The question is at which pressure the density of ScGe2SbTe5 (P3m1) reaches 6.266 g/cm³, within 0.010 g/cm³. It is answered by calculations with rev-vdW-DF2 in Quantum ESPRESSO. At settings other than 0, 0.5, 1 and 2 GPa, no runs could be done.

The calculation at 0 GPa serves as a starting point and gives 6.014 g/cm³. The current result is too low, and pressure raises the density. This fixes the side on which the next setting is chosen. At 0.5 GPa the calculation gives 6.084 g/cm³.

A linear estimate from the last two results places the target near 1.80 GPa. The run is made at 2 GPa, the closest available setting, and yields 6.272 g/cm³. The result therefore agrees with the target of 6.266 g/cm³ within the tolerance, and no further run is needed.